### The pressure at which MnCuB8 (C2/m) reaches a target density

The task: find the pressure at which MnCuB8 (C2/m) has a density of 4.534 g/cm³, to within 0.006 g/cm³. We compute with PBEsol in VASP. The set of possible settings consists of 0, 1.5, 3 and 6 GPa and nothing in between.

A first run at 1.5 GPa returns 4.446 g/cm³. We know that pressure raises the density. With the current value too low, this points to 6 GPa, which yields 4.532 g/cm³. This matches the target 4.534 g/cm³ within the tolerance, so no further run is needed. The search uses two runs.